This section looks for the biaxial strain in the (001) plane that gives SnPbO3 (Amm2) a band gap of 3.406 eV, allowing a tolerance of 0.020 eV. The calculations were carried out with GLLB-SC in GPAW. All structures had first been relaxed with LDA, and these relaxed structures were then used for the calculations. Only a fixed set of settings was available for the calculations, namely -3.6, -2.4, -1.2 and 0 %, so the answer has to be one of these.

At 0 %, the first calculation gives 3.263 eV. The first run used the setting at one end of the available range, and the value it gave was too low. This meant that only the settings on one side of it were left to try, so the next run used -1.2 %, which gave 3.354 eV. The last two runs, joined by a straight line, point to about -1.9 %. At -2.4 %, the closest setting to that, the value is 3.442 eV. The search found no setting within the tolerance. The results for -2.4 % and -1.2 %, which are neighbours, lie on either side of the target of 3.406 eV. Of these, -2.4 % is closer, with 3.442 eV. By linear interpolation, the target would be reached at about -1.9 %.